Among 13 crystals that contain aluminium, we look for a band gap of 2.582 eV, within 0.200 eV. The band gap of each candidate is calculated in turn, with HSE06@PBE in GPAW. Keep in mind that the structures were not relaxed with the same method: the relaxation was done with PBEsol. Here are the candidates together with their known mean atomic mass.

| candidate | structure | mean atomic mass (u) |
|---|---|---|
| AlGa2Sb2As | Cm | 80.81 |
| Al2GaF9 | P-3m1 | 24.56 |
| BaAl2B2O7 | R32 | 27.08 |
| Zn3AlGaN4 | Cc | 38.76 |
| SrHfAl2O6 | P4/mmm | 41.61 |
| Al5GaSb4P2 | Cm | 62.80 |
| InAlN2 | Pmc2_1 | 42.45 |
| Al5Ga3C2O8 | P1 | 27.56 |
| Al4GaP5 | Imm2 | 33.25 |
| Al3Ga3InSb7 | Cm | 89.80 |
| AlGa5As3P3 | Cm | 57.77 |
| Al4GaInP6 | P3m1 | 39.86 |
| Lu2AlGaO6 | C2/m | 54.26 |

Earlier results for crystals that contain aluminium show that those with a higher mean atomic mass mostly have a smaller band gap. We use this to guide the choice.

We start with Al5Ga3C2O8. Its band gap is 4.779 eV. Too high. We therefore choose InAlN2, with a higher mean atomic mass of 42.45 u, and obtain 2.490 eV. This crystal meets the target of 2.582 eV within the tolerance, so it is the one we were looking for. The search took two runs.